This page records a search among 9 crystals that contain gallium for a longitudinal speed of sound of 5.970 km/s (tolerance 0.060 km/s). Each candidate was calculated individually with PBEsol as implemented in VASP.

The known mean atomic masses of the candidates are as follows.

\begin{tabular}{lrr}
\hline
candidate & structure & mean atomic mass (u) \\
\hline
AlGa3P4 & P-4m2 & 45.01 \\
Al3GaSb2AsP & Pm & 62.51 \\
Zr3Ga & Cu3Au type & 85.85 \\
Al2GaAsP2 & I-4m2 & 43.43 \\
Ga4InP5 & Cm & 54.86 \\
AlGa2SbAs2 & Pmn2\_1 & 73.01 \\
Cr3GaN & Pm-3m & 47.94 \\
Lu2GaInO6 & R3 & 63.05 \\
Al3Ga2As3P2 & Cm & 50.71 \\
\hline
\end{tabular}

The selection is guided by earlier results for crystals that contain gallium: in these, a higher mean atomic mass mostly goes with a lower longitudinal speed of sound. The search begins with Al3GaSb2AsP, which gives 5.157 km/s. To raise the result, a candidate with a lower mean atomic mass is needed. Cr3GaN, at 47.94 u, gives 7.597 km/s. Linear estimate from the last two results: a mean atomic mass of about 57.66 u. The closest remaining candidate is Ga4InP5, at 54.86 u. It gives 5.771 km/s. Linear estimate from the last two points: target at a mean atomic mass of about 54.11 u. Closest remaining candidate: Al3Ga2As3P2 (Cm), at 50.71 u. Result: 5.907 km/s. The search ends here without a match. Going by the results so far and the rule that guided the search, the wanted crystal should have a mean atomic mass between 47.94 u and 50.71 u, but none of the untried candidates falls in that range. The closest result was that of Al3Ga2As3P2 (Cm), at 5.907 km/s.